The target is a mean nearest-neighbour distance of 2.85 Å, within 0.02 Å. The candidates are 9 crystals that contain selenium. Each run uses PBE+D3(BJ) in GPAW on one candidate. The following table gives the mean atomic mass of each candidate, known beforehand.

\begin{tabular}{lrr}
\hline
candidate & structure & mean atomic mass (u) \\
\hline
Bi2Sb4Te6Se3 & C2/m & 127.17 \\
HfWSe2S2 & P3m1 & 97.40 \\
WMo3Se2S6 & P-6m2 & 68.50 \\
Mo4Se7S & Cm & 80.72 \\
Zr2Sn2Se3S5 & Pm & 68.09 \\
Bi2Sb2Te2Se3S & Pm & 118.57 \\
In3SbTe3Se3 & Pm & 108.59 \\
HfPtSe2S2 & C2/m & 99.27 \\
GaAuSeS & R3m & 94.43 \\
\hline
\end{tabular}

Within crystals that contain selenium, the mean nearest-neighbour distance is mostly larger where the mean atomic mass is higher. This rule from earlier results directs the search.

1. HfWSe2S2 is calculated first. It gives 2.52 Å.
2. This result is too low. A crystal with a higher mean atomic mass is therefore next. This is Bi2Sb4Te6Se3, with a mean atomic mass of 127.17 u. It gives 2.99 Å.
3. The last two results define a straight line. It reaches the target at a mean atomic mass of about 118.30 u. Bi2Sb2Te2Se3S is nearest among those left, at 118.57 u, and it gives 2.85 Å.

The tolerance is met. The search ends after three runs.